Goal: a maximum zone-centre phonon frequency without LO shift of 211.06 cm⁻¹ (tolerance 20.00 cm⁻¹) among 14 crystals of space group R3m. Method: PET-MAD-S 1.6 in UPET, one candidate per run. I start from the mean nearest-neighbour distance of the candidates, which earlier calculations have already determined. The values are listed below.

| candidate | mean nearest-neighbour distance (Å) |
|---|---|
| NbMoCN | 2.16 |
| Si4GeSn3 | 2.50 |
| Ga3In2N5 | 1.99 |
| AlCuSeS | 2.27 |
| NaYTeSe | 2.98 |
| Cd2SnPb2S5 | 2.83 |
| AlInB2As4 | 2.22 |
| B4P3N | 1.82 |
| TaNb3VN5 | 2.15 |
| BSbAsP | 2.14 |
| ZnAlGaO4 | 1.92 |
| AlBSbN | 1.99 |
| LiBiTe2 | 2.84 |
| Mg2Zn3SeS4 | 2.37 |

To choose among the candidates, I rely on earlier results for crystals of space group R3m, which show that those with a larger mean nearest-neighbour distance mostly have a lower maximum zone-centre phonon frequency without LO shift.

1. My first calculation was for B4P3N. It gave 1012.09 cm⁻¹.
2. To bring the value down, I picked NaYTeSe, with a larger mean nearest-neighbour distance (2.98 Å), and got 206.05 cm⁻¹.

This crystal is the one I was looking for.